**Tuning the Young's modulus of SiC (zinc blende) by strain along [111] under uniaxial stress**

The aim is to find the strain along [111] under uniaxial stress at which SiC (zinc blende) has a Young's modulus of 418 GPa, to within 2 GPa. Calculations were carried out with PBEsol in Quantum ESPRESSO. The available settings are limited to 0, +1.5, +3 and +4.5 %.

A first calculation at +4.5 % gives a value of 407 GPa. The value from the first run, taken at an end of the range, was too low. Since the search cannot go further in that direction, it proceeds to +1.5 %, where the value is 429 GPa. According to a straight line through the last two values, the target should be met at roughly +3.0 %. The run at +3 %, the nearest setting available, gives 419 GPa. This value meets the target within the tolerance, and the search is therefore complete.

All of the runs discussed so far are collected in the table below, in chronological order.

| strain (%) | Young's modulus (GPa) |
|---|---|
| 4.5 | 407 |
| 1.5 | 429 |
| 3 | 419 |